A target density of 5.330 g/cm³, with a tolerance of 0.009 g/cm³, is set for Ge5Sn (Imm2). The required biaxial strain in the (100) plane is located by calculations with PBEsol in GPAW 26.7.0. No settings other than 0, +0.8, +1.6 and +2.4 % can be used for runs.

The first run, at 0 %, gives 5.393 g/cm³. Because stretching a crystal usually lowers its density, and the value so far is too high, the search was moved to +1.6 %. A value of 5.268 g/cm³ was found. A straight-line estimate through the last two points gives about +0.81 %. The nearest available setting is +0.8 %, and it yields 5.331 g/cm³. With this, 5.330 g/cm³ is reached within the tolerance, and no further setting is tried.

All runs are reported below in the sequence in which they were performed.

| strain (%) | density (g/cm³) |
|---|---|
| 0 | 5.393 |
| 1.6 | 5.268 |
| 0.8 | 5.331 |